We want to know at which share of N replaced by C the maximum zone-centre vibration frequency of HfTi2Nb3N6 (C2/m) comes to 594.06 cm⁻¹, allowing a deviation of 6.00 cm⁻¹. Calculations with MACE-MPA-0 in MACE give the answer. Keep in mind that the settings are fixed in advance. Only 16.7, 50, 83.3 and 100 % can be used.

The search begins with a run at 50 %, which gives 654.67 cm⁻¹. The value is above the target. With only one run, the direction is not yet known, so we try 16.7 % next, which gives 592.86 cm⁻¹.

This meets the tolerance, and the search finishes. Between the runs, an interpolation gives about 17.3 % as the point where the value equals 594.06 cm⁻¹ exactly.